We look for the strain along a shortest lattice vector under uniaxial stress that brings the mean nearest-neighbour distance of CdSnSe2 (single layer) to 2.680 Å, with a tolerance of 0.001 Å. Each run uses PBE in CP2K. Only the settings 0, +0.75, +1.5 and +3 % are available for runs.

The search begins at 0 %, which gives 2.675 Å. The current value is too low. From physics we know that stretching a crystal usually moves its atoms apart, so +0.75 % is the sensible next choice. It yields 2.677 Å.

A straight line through the two latest points meets the target at roughly +1.87 %. At +1.5 %, the nearest setting, the result is 2.680 Å. This lies within the tolerance, so the search stops.

The following table gathers the runs described above, in the order in which they ran.

```
strain (%)  mean nearest-neighbour distance (Å)
0                                         2.675
0.75                                      2.677
1.5                                       2.680
```